Matching a required formation energy within a set of crystals that contain tantalum

Among 10 crystals that contain tantalum, the search looks for one with a formation energy of -0.80 eV/atom, within 0.10 eV/atom. Each candidate is calculated separately with MACE-MPA-0 in MACE.

For all candidates, the mean atomic mass is known beforehand:

| candidate | structure | mean atomic mass (u) |
|---|---|---|
| Ta3MoSi2 | Fmm2 | 115.8 |
| TaNb3N4 | R-3m | 64.5 |
| Ta3CrN4 | R-3m | 81.4 |
| TaW2N3 | R32 | 98.4 |
| Ba4TaGaO8 | C2/m | 66.3 |
| Sr2TaSnO6 | P4/mmm | 57.1 |
| TaNbRu2 | P4/mmm | 119.0 |
| YTaO4 | Pbcn | 55.6 |
| TaAl6W | C2/m | 65.8 |
| Ta2Cr2CN3 | C2/m | 65.0 |

Earlier results for crystals that contain tantalum show that those with a higher mean atomic mass mostly have a higher formation energy. The search uses this to choose the next candidate. The first candidate is Ta3MoSi2, with a formation energy of -0.49 eV/atom. Since the value is above the target, a crystal with a lower mean atomic mass is chosen next. This is Ta3CrN4, at 81.4 u, and it gives -0.82 eV/atom. The result is close enough to the target, and the search stops at this crystal.